# A search over the biaxial strain in the (001) plane for the volume per atom of Cu2ZnSnSe4 (I-4)

The aim of this search is to find the biaxial strain in the (001) plane at which the volume per atom of Cu2ZnSnSe4 (I-4) reaches 23.083 Å³, within 0.030 Å³. The question is answered with PET-OMat-S+D3(BJ) calculations in UPET 0.3.1. For this question, the available settings are -1, 0, +1 and +2 %. Runs at any setting in between cannot be made.

As a starting point, a run at +2 % yields 23.131 Å³. Stretching a crystal usually gives it more volume, as is known from physics. With the current value too high, this fixes the side on which the next setting lies, and 0 % was therefore run. Its result was 22.865 Å³. Since the results at 0 % and +2 % bracket the target, a setting between them, +1 %, is tried next and gives 23.006 Å³. The search ends without a setting that meets the target of 23.083 Å³. It lies between the results of +1 % and +2 %, two neighbouring settings, and neither is close enough. The nearer one is +2 %, which gives 23.131 Å³. Joining the two results by a straight line, one would expect to reach the target at about +1.6 %.